This search aimed to find the thickness of a film with (10-10) faces that brings the density of states near the Fermi level of CuAuSb2 (P-3m1) to 0.28 states/eV per atom, within 0.01 states/eV per atom. All runs used PBE in FLEUR MaX-R8.1. Before these calculations, all structures had already been relaxed with PBEsol. The possible settings were 3.7, 7.4, 11.1 and 14.9 Å, and runs were restricted to these.

We started at 3.7 Å, which gave 0.25 states/eV per atom.

After the first run at the end of the range gave too low a value, the only settings left were on one side of it. We ran 7.4 Å next. The result was 0.28 states/eV per atom.

With that, the target was met and the search was closed.